The aim here is to find the strain along [0001] under uniaxial stress at which ScAlO3 (R32) has a volume per atom of 9.923 Å³, give or take 0.010 Å³. Each run uses PET-OMAD-S+D3(BJ) in UPET. For this, the options are -2, -1, 0, +1 and +2 %, with nothing outside that list.

The search opens with a run at 0 %. The result is 9.873 Å³. So far the result is too low, and stretching a crystal usually gives it more volume. That points to +1 %, and the run there gives 9.926 Å³. Close enough to 9.923 Å³, so no further runs are needed.